This brief seeks the pressure that brings the maximum zone-centre phonon frequency without LO shift of Sr2H2BrCl (P4mm) to 1098.86 cm⁻¹ within 10.00 cm⁻¹, using PBEsol in Quantum ESPRESSO. Runs can be performed only at 0, 4, 8, 12 and 16 GPa.

First run: 935.03 cm⁻¹ at 0 GPa. The first run used a setting at one end of the available range, and its value was too low. Only settings on one side therefore remain, and the next is 4 GPa, which gives 999.95 cm⁻¹. Not yet far enough, so the search continues to 8 GPa, which gives 1054.65 cm⁻¹. The straight line through the two most recent runs meets the target at about 11.2 GPa. At 12 GPa, the nearest setting, the result is 1100.73 cm⁻¹. With 1100.73 cm⁻¹ at 12 GPa, the target of 1098.86 cm⁻¹ is reached after four runs.

Table of runs, in order of execution:

```
pressure (GPa)  max. phonon at Γ, no LO shift (cm⁻¹)
0                                             935.03
4                                             999.95
8                                            1054.65
12                                           1100.73
```